The task is to find, among 12 crystals of space group Cm, one with a minimum direct gap of 1.5 eV, give or take 0.1 eV. Candidates are calculated one by one with PBE+D3(BJ) in GPAW 26.7.0.

The mean nearest-neighbour distance of every candidate is known from earlier calculations and is listed here.

```
candidate      mean nearest-neighbour distance (Å)
Al6Se5S                                     2.4192
Sc2BiSbTe2Se4                               2.7904
Mo5Te3Se7                                   2.5623
Ga6Se5S                                     2.4434
Ga5InSe6                                    2.4860
Ga3As2P                                     2.4155
BiSbSe3                                     2.7194
MgCdBr2Cl2                                  2.5964
AlGa2InS6                                   2.3267
BiSb3Te3Se3                                 2.9383
Br2Cl3F3                                    2.0532
Ga4In2Se3S3                                 2.4320
```

Previous results for crystals of space group Cm suggest a useful rule: where the mean nearest-neighbour distance is larger, the minimum direct gap is mostly smaller. The search makes use of this.

1. The first candidate is Ga6Se5S, with a minimum direct gap of 0.9 eV.
2. That is too low, so the next candidate should have a smaller mean nearest-neighbour distance: AlGa2InS6, with 2.3267 Å. It gives 1.2 eV.
3. The result falls short, pointing to a crystal with a smaller mean nearest-neighbour distance. We take Br2Cl3F3, at 2.0532 Å, and obtain 1.5 eV.

This is the crystal being sought, so the search ends here.